For MoTe2 (single layer), the strain along the line at right angles to a shortest lattice vector under uniaxial stress is sought at which the minimum direct gap equals 1.116 eV within a tolerance of 0.008 eV. The calculations are done with r2SCAN in the unnamed code. The settings for which runs can be made are limited to 0, +1.5, +3 and +4.5 %. Values between or beyond these cannot be calculated.

A first run is made at +4.5 %. It gives 0.964 eV. The first run, at the extreme setting, gave a value that was too low, which leaves only one direction open. The run at +3 % comes next and yields 1.017 eV. A straight line through the last two runs reaches the target at about +0.2 %. The nearest available setting is 0 %, which gives 1.121 eV. The target is thus met within the tolerance, and the search concludes after three runs.